**Solving for the strain along [0001] under uniaxial stress at which MnFeSe2 (P-3m1) reaches a target volume per atom**

The target is a volume per atom of 16.45 Å³ for MnFeSe2 (P-3m1), within 0.01 Å³. The setting to vary is the strain along [0001] under uniaxial stress. Each run uses PBE in GPAW. Only the following settings can be computed: -2.4, -1.6, -0.8 and 0 %.

At 0 %, the first run yields 16.62 Å³. The value so far is too high. We know that stretching a crystal usually gives it more volume. The next setting is therefore −1.6 %. It gives 16.51 Å³. A straight line through the last two runs reaches the target at about −2.47 %. The nearest available setting is −2.4 %. It gives 16.46 Å³. This is within the tolerance. The search ends.

The next table gives each run from this solution in sequence.

```
strain (%)	volume per atom (Å³)
0	16.62
-1.6	16.51
-2.4	16.46
```